This section looks for one among 8 crystals of four elements with a density of 3.49 g/cm³, within 0.10 g/cm³. Candidates are calculated one at a time with SevenNet-0+D3(BJ) in SevenNet 0.13.0. The following table gives the mean atomic mass of every candidate. This property is known in advance.

| candidate | structure | mean atomic mass (u) |
|---|---|---|
| KNa4AuSb2 | R-3m | 71.44 |
| SiSnCO6 | P2 | 28.31 |
| In4Te2SeS | P3m1 | 103.19 |
| AlGaWO6 | P-42_1m | 41.84 |
| CdCu2SiTe4 | I-42m | 97.25 |
| Ga6In2Te3Se5 | P3m1 | 89.10 |
| SiGeN2O | P2_1 | 28.95 |
| AlB5AsN5 | Cm | 18.83 |

Among crystals of four elements, the mean atomic mass and the density mostly rise together. So a higher mean atomic mass points to a higher density. This guides the next choice. The first calculation is for Ga6In2Te3Se5. Its density is 5.31 g/cm³. The result is too high. The next candidate is SiGeN2O, with a lower mean atomic mass of 28.95 u. It gives 3.74 g/cm³. A linear estimate from the last two results places the target near a mean atomic mass of 19.37 u. The closest remaining candidate is AlB5AsN5 (18.83 u). It gives 2.60 g/cm³. On a straight line through the last two points, the target lies at a mean atomic mass of about 26.73 u. SiSnCO6, with 28.31 u, is nearest among those left. Its result is 3.49 g/cm³. The value is close enough to 3.49 g/cm³. This crystal is therefore the answer.